Goal: find the share of S replaced by Se at which the lattice parameter a of ZnS (wurtzite) is 4.0491 Å, give or take 0.0100 Å. The calculations are done with PET-OMat-S in UPET 0.3.1. The available settings are 0, 16.7, 50, 83.3 and 100 %, and no others can be run.

At 50 %, the first calculation gives 3.9495 Å.

That is too low, and from one run we cannot tell which way to go, so the second run is at 100 %. It gives 4.0533 Å. That lands within the tolerance, so we are done after two runs.